Problem: find the biaxial strain in the (001) plane for which the minimum direct gap of CaZnO2 (P-4m2) is 2.277 eV, within 0.020 eV. Method: calculations with RPBE+D3+U, carried out in VASP 6.6.1. All crystal structures had first been relaxed with PBEsol, and the calculations start from these. The available settings are -1.5, -0.75, 0, +0.75 and +1.5 %, and no other values can be run.

We start at 0 %. The result is 2.195 eV. Since the result is too low and one point alone does not give a direction, a second run follows at +0.75 %. The result is 2.110 eV. A straight line through the last two runs reaches the target at about -0.72 %. The nearest available setting is -0.75 %, which gives 2.264 eV. That result is close enough to 2.277 eV, and the search stops after three runs.